For CdTe (zinc blende), a lattice parameter a of 6.0980 Å is targeted, with a tolerance of 0.0200 Å. The share of Te replaced by Se is varied, and each setting is calculated with bond-order in LAMMPS 22 Jul 2025. The search is restricted to 0, 25, 50, 75 and 100 %, since runs are possible at these settings alone.

The initial setting is 75 %. It gives 6.1501 Å. Since the value is too high and one run gives no direction, the next run is at 100 %. It yields 6.0438 Å. Between the neighbouring settings 75 % and 100 %, the result passes the target of 6.0980 Å. Neither of the two results is close enough to count. The closest is the one for 75 %, at 6.1501 Å. The target would be reached at about 87 % if the result varied linearly between them.